### A survey of crystals of three elements for a prescribed density

Among 14 crystals of three elements, a crystal is sought with a density of 5.3 g/cm³, within a tolerance of 0.3 g/cm³. The density of each candidate is calculated in turn with PBEsol, using VASP. The mean atomic mass of each candidate, already known, is listed in the following table.

| candidate | mean atomic mass (u) |
|---|---|
| Li4SnH4 (I4/m) | 16.7 |
| YRu3Pb2 (P6/mmm) | 134.4 |
| HfPt2Sn (Heusler) | 171.8 |
| SrCeH6 (R-3m) | 29.2 |
| Be4Te3O (P-43m) | 54.4 |
| MgCo6Ge6 (P6/mmm) | 62.6 |
| NbAsO5 (P4/nmm) | 35.4 |
| Sc2SbP (P4/mmm) | 60.7 |
| SiGeSn (Pmm2) | 73.1 |
| Al2CuAg (Pmm2) | 56.3 |
| Si3Pb3N8 (R3) | 58.4 |
| Fe2NiPt (Pmm2) | 91.4 |
| LaCo2Si (R-3m) | 71.2 |
| Hg7Se2S5 (I-4m2) | 123.0 |

Earlier results for crystals of three elements show that those with a higher mean atomic mass mostly have a higher density, and this guides the choice of candidates.

The search begins with MgCo6Ge6, whose density is calculated to be 8.2 g/cm³.

The result lies above the target. A candidate with a lower mean atomic mass is therefore selected, namely SrCeH6, at 29.2 u, and its calculation yields 4.9 g/cm³.

A straight line through the last two results places the target at a mean atomic mass of about 33.2 u. Of the remaining candidates, NbAsO5 comes closest, with 35.4 u, and gives 4.5 g/cm³.

The result for NbAsO5 has moved away from the target, contrary to the rule of thumb, which indicates that the mean atomic mass is not the only factor involved. The search nonetheless continues. To raise the result, the search moves to a higher mean atomic mass, selecting Be4Te3O (54.4 u). The value obtained is 5.2 g/cm³.

Accordingly, this is the crystal that was looked for, and no further candidates need be examined.